Control of the volume per atom of NaNbO3 (R3c) by strain along [0001] under uniaxial stress

The aim was to find the strain along [0001] under uniaxial stress that brings the volume per atom of NaNbO3 (R3c) to 12.53 Å³, within 0.01 Å³. The calculations used SevenNet-0 in SevenNet. Runs can be performed at -1.5, -0.75, 0, +0.75 and +1.5 %, and at no other setting.

The initial run at 0 % resulted in 12.58 Å³. So far the result is too high. It is known that stretching a crystal usually gives it more volume. The search therefore moves to -1.5 %. There the value is 12.48 Å³.

Drawing a straight line through the last two results gives about -0.75 % for the target. The closest setting available, -0.75 %, gave 12.53 Å³. This lies within the tolerance of the target value. No further runs are needed.